Task: set the share of Sr replaced by Ca so that the volume per atom of Sr2ScRuO6 (R-3) is 13.09 Å³, within 0.04 Å³. Method: SevenNet-l3i5. Program: SevenNet 0.13.0. Runs are possible only at 0, 25, 50, 75 and 100 %.

Start at 50 %. The run gives 12.76 Å³.

The value so far is too low. A second run follows at 100 %, to see which way to go. Result: 12.37 Å³.

Drawing a straight line through the last two results points to about 8 %. The next run is at 0 %, the nearest possible. It gives 13.09 Å³.

This lies within the tolerance. The search is complete after three runs.